Searching among crystals that contain indium for a given band gap

There are 16 crystals that contain indium to choose from. We want one whose band gap is 0.44 eV, within 0.10 eV, and we calculate one candidate at a time with HSE06 in the unnamed plane-wave code. The table below gives the mean atomic mass of each candidate, which is known in advance.

| candidate | structure | mean atomic mass (u) |
|---|---|---|
| Sc2InN3 | I4/mmm | 41.1 |
| In6SbAsP4 | C222 | 84.1 |
| Er3InN | Pm-3m | 126.1 |
| InAs | zinc blende | 94.9 |
| In4AsP3 | R3m | 78.4 |
| InSn | NiAs type | 116.8 |
| In6Sb3PN2 | Cm | 92.8 |
| ScAlIn2O6 | C2/m | 39.8 |
| InPd5 | P-62m | 107.8 |
| In6Sb3As2P | Cm | 102.9 |
| InN | zinc blende | 64.4 |
| KInP2S7 | C2 | 40.0 |
| InGaZnO4 | R3m | 44.8 |
| InSn3 | I-42d | 117.7 |
| ScIn3C3 | P6_3/mmc | 60.8 |
| GaIn | Cmmm | 92.3 |

Earlier results for crystals that contain indium show that those with a higher mean atomic mass mostly have a smaller band gap. We use this to guide the choice.

We start the search with InSn and obtain 0.00 eV. The result falls short of the target. So we look for a lower mean atomic mass and take InPd5, with 107.8 u. Its result is 0.00 eV. We are below the target, so the next crystal should have a lower mean atomic mass. InAs fits, with 94.9 u, and gives 0.40 eV. That value is near enough to the target, and we stop here with this crystal.